Here we search among crystals. There are 13 crystals that contain sulfur to choose from. We want a density of 7.41 g/cm³ (within 0.10 g/cm³). Each calculation uses VASP with PBEsol and covers one candidate.

Each candidate's mean atomic mass is known in advance. The table gives it:

| candidate | structure | mean atomic mass (u) |
|---|---|---|
| Ge2Bi2Te3SeS | Cm | 117.45 |
| ZnIn2SeS3 | Cm | 67.17 |
| SnPb3Se2S2 | Pmm2 | 120.30 |
| Na2SO4 | Cmcm | 20.29 |
| ZnS3 | P-4m2 | 40.39 |
| Ga2HgS4 | Aem2 | 66.90 |
| Cd4Hg2Se3S3 | P3m1 | 98.66 |
| HgPb2TeS2 | P3m1 | 134.45 |
| Zn4TeSe2S | Amm2 | 72.39 |
| Cd2SeS | P3m1 | 83.96 |
| CdHg3S4 | P-43m | 105.30 |
| HgPb2SeS2 | P3m1 | 126.35 |
| MgCd4HgS6 | Cm | 72.24 |

We can use a trend seen in crystals that contain sulfur. Those with a higher mean atomic mass mostly have a higher density.

We begin with ZnIn2SeS3. Its calculated density is 4.61 g/cm³. Since the value is too low, a crystal with a higher mean atomic mass is chosen next. This is HgPb2SeS2, with 126.35 u, and it gives 8.50 g/cm³. From a straight line through the last two results, we expect the target near a mean atomic mass of 109.77 u. Among those left, CdHg3S4 is nearest, with 105.30 u. There we get 6.90 g/cm³. Fit a straight line to the last two points. The target falls at a mean atomic mass of roughly 112.01 u. We pick Ge2Bi2Te3SeS (117.45 u), the nearest one left. We get 6.74 g/cm³. Ge2Bi2Te3SeS did not behave as the rule of thumb predicts. Its result lies further from the target. So more than the mean atomic mass is at play. On to the next step. With the result below the target, the search moved to SnPb3Se2S2, whose mean atomic mass is higher at 120.30 u, and obtained 7.47 g/cm³. We have found the crystal we were looking for. The search is over.